This search asks which of 12 crystals of space group P3m1 that contain nitrogen reaches an elastic constant C44 of 76.9 GPa, with a tolerance of 3.0 GPa. The calculations use SevenNet-l3i5 in SevenNet 0.13.0 and treat the candidates one by one. We can draw on earlier calculations here, since they give the formation energy of every candidate. The table that follows summarizes them.

| candidate | formation energy (eV/atom) |
|---|---|
| TiMoN | -0.86 |
| ZrHfSiN3 | -1.09 |
| HfTiCN | -1.23 |
| Ti2TaMoCN3 | -0.89 |
| Nb5MoC3N3 | -0.62 |
| InAlN2 | -0.58 |
| HfTi4CrN6 | -1.52 |
| Y2Sc3AlN6 | -1.66 |
| Y2AlGaN4 | -1.03 |
| ZrHfCrN3 | -1.22 |
| Al2Ga4P3N3 | -0.35 |
| Al2In4As3N3 | -0.02 |

A helpful pattern comes from earlier results for crystals of space group P3m1 that contain nitrogen: when the formation energy is higher, the elastic constant C44 is mostly lower. We use this to decide where to look.

Our first choice is Y2Sc3AlN6. Its elastic constant C44 turns out to be 111.6 GPa.

Since the result is too high, the next candidate should have a higher formation energy. ZrHfSiN3, at -1.09 eV/atom, gives 109.8 GPa.

This is too high, so we next try a crystal with a higher formation energy: InAlN2, whose formation energy is -0.58 eV/atom. It gives 58.6 GPa.

From a linear estimate based on the last two results, the target lies at a formation energy of about -0.76 eV/atom. Among those left, TiMoN is nearest (-0.86 eV/atom) and gives 74.6 GPa.

This crystal therefore meets the target of 76.9 GPa within the tolerance, and the search stops after four runs.